# Which of the crystals that contain selenium meets a set band gap

Which of 12 crystals that contain selenium has a band gap of 5.1 eV, within 0.1 eV? We calculate the band gap one candidate at a time with HSE06 in VASP. Structural relaxation was done separately, with PBEsol. Below, every candidate appears with its known mean atomic mass.

| candidate | structure | mean atomic mass (u) |
|---|---|---|
| MgPbSeS | R3m | 86 |
| ZnSn4Te4Se | R3m | 113 |
| NaAsTeSe | P3m1 | 76 |
| MgGeSe3 | R3c | 67 |
| Sn6TeSe3S4 | P1 | 86 |
| ZnSeO3 | Pnma | 38 |
| Cd5TeSe4 | Imm2 | 101 |
| SnPb2Se3 | P-3m1 | 128 |
| MgHgSe2 | P6_3mc | 96 |
| NaInSe2 | R-3m | 74 |
| SiSe2 | P3_221 | 62 |
| Pb4SeS3 | Imma | 125 |

Among crystals that contain selenium, a higher mean atomic mass has mostly gone with a smaller band gap in earlier results, and the search uses this as a guide.

We start with Pb4SeS3, which gives 0.7 eV.

With the result too low, we turn to ZnSeO3, which has a lower mean atomic mass (38 u). Result: 5.1 eV.

With this result, the crystal that was looked for is found after two runs.